This search looks for the strain along [001] under uniaxial stress that brings the volume per atom of CdSe (rock salt) to 22.89 Å³. A deviation of up to 0.02 Å³ is accepted. All runs use MS2 in VASP. Only the settings -1.5, -0.75, 0, +0.75 and +1.5 % were available for the runs.

We begin at 0 %. The result is 22.73 Å³. The result so far is too low. It is known that stretching a crystal usually gives it more volume. The next run therefore uses +1.5 %. It gives 22.89 Å³. This is close enough to the target value of 22.89 Å³. The search therefore ends.